For ZrHf2Se5S (P3m1), I'm looking for the biaxial strain in the (0001) plane that gives a band gap of 1.13 eV ± 0.01 eV, using HSE06@PBE in GPAW. The geometries used here were relaxed with PBE+D3(BJ) first. The runs are limited to the following settings: 0, +0.5, +1 and +1.5 %.

At +1 % the result is 1.16 eV. The value is above the target, but one run says nothing about the slope. A second run at +1.5 % gives 1.19 eV. The last two runs, joined by a straight line, hit the target at roughly +0.50 %. +0.5 % is the nearest setting I can use, and it gives 1.13 eV. So +0.5 % it is, with 1.13 eV, close enough to 1.13 eV. That took three runs.

Here are all the runs described above, in the order they were made.

\begin{tabular}{lr}
\hline
strain (\%) & band gap (eV) \\
\hline
1 & 1.16 \\
1.5 & 1.19 \\
0.5 & 1.13 \\
\hline
\end{tabular}